This section determines the pressure for which Si5Ge (P3m1) attains a volume per atom of 20.830 Å³, to within 0.050 Å³, using PBE calculations in Quantum ESPRESSO 7.5. It should be kept in mind that the runs are restricted to the settings 0, 1, 2 and 3 GPa.

The initial run is made at 0 GPa and gives 20.925 Å³. Pressure lowers the volume per atom, as is known from physics. With the current value too high, this fixes the side on which the next setting lies, and 1 GPa was therefore run. Its result was 20.682 Å³. No available setting meets the target. The neighbouring settings 0 GPa and 1 GPa give results on either side of 20.830 Å³, but both lie outside the tolerance. Of the two, 0 GPa comes closer, with 20.925 Å³, and a linear interpolation between them places the target at about 0.4 GPa.